### The share of As replaced by P at which K2NaAlAs2 (Ibam) attains a given band gap

The question is at which share of As replaced by P the band gap of K2NaAlAs2 (Ibam) reaches 1.14 eV, within 0.02 eV. Calculations with PBE in the unnamed code answer it. No settings other than 0, 25, 50, 75 and 100 % were accessible to the calculations.

The initial run at 0 % yields 1.02 eV. The value from the first run, made at an extreme setting, lies below the target. With the search thus confined to one side, 25 % follows and gives 1.13 eV. This falls within the tolerance, which concludes the search.